## Searching crystals of space group P-3m1 for a chosen electronic permittivity

The search covers 14 crystals of space group P-3m1, looking for one with an electronic permittivity of 2.457, within 0.300. Each candidate is calculated separately with PBE in Quantum ESPRESSO 7.5. Earlier calculations give the band gap of each candidate, as listed below.

| candidate | band gap (eV) |
|---|---|
| ScAl3O6 | 4.154 |
| LuF3 | 7.513 |
| CaMg2As2 | 1.255 |
| Rb2PdC2 | 1.549 |
| Rb2SnF6 | 5.220 |
| Cs3Sb2I9 | 1.552 |
| CsKI2 | 3.773 |
| CsTlBr2 | 3.147 |
| CsTlI2 | 2.874 |
| ScAlInN3 | 1.017 |
| KNaCl2 | 4.909 |
| LaYO3 | 3.616 |
| Sr2Li2Mg2O5 | 3.292 |
| Rb2GeF6 | 5.779 |

A pattern from earlier results for crystals of space group P-3m1 helps here: those whose band gap is larger mostly have an electronic permittivity that is lower.

For LaYO3, the first candidate, the result is 4.627. That is too high, so the next candidate should have a larger band gap: Rb2GeF6, at 5.779 eV. It gives 2.071. A straight line through the last two results puts the target at a band gap of about 5.452 eV. Of the crystals left, Rb2SnF6 comes nearest, at 5.220 eV, and gives 2.095. The result lies below the target. We move to a crystal with a smaller band gap, KNaCl2 (4.909 eV), and get 2.397. This is the crystal the search was looking for, found after four runs.